Which pressure gives Si3Sn (P3m1) a mean nearest-neighbour distance of 2.458 Å, to within 0.003 Å? GFN1-xTB runs in tblite 0.8.0 settle this. Runs are possible only at the following settings: 0, 1.5, 3 and 6 GPa.

First run: 0 GPa, giving 2.474 Å. The result so far is too high. As pressure usually brings the atoms closer together, the search moves to 3 GPa, which yields 2.443 Å. By a straight line through the last two points, the target lies at about 1.5 GPa. 1.5 GPa is nearest and gives 2.457 Å. The result is close enough to 2.458 Å, and the search is complete after three runs.